The task was to find, by calculation with PBE in VASP, the biaxial strain in its plane at which MoS2 (single layer) has a minimum direct gap of 1.4 eV within 0.1 eV. Keep in mind that we can run it at -2.4, -1.2, 0, +1.2 and +2.4 %, and at no other setting.

The first run, at 0 %, gave 1.7 eV.
This is above the target, but a single run doesn't show which way to move. A second run at -1.2 % gave 1.8 eV.
Going by a straight line through the last two points, the target should be reached near +3.6 %. The nearest available setting, +2.4 %, gave 1.4 eV.
This result is close enough to 1.4 eV, so no further runs are needed. The search took three runs in total.

Here are all the runs described above, in the order I made them.

| strain (%) | minimum direct gap (eV) |
|---|---|
| 0 | 1.7 |
| -1.2 | 1.8 |
| 2.4 | 1.4 |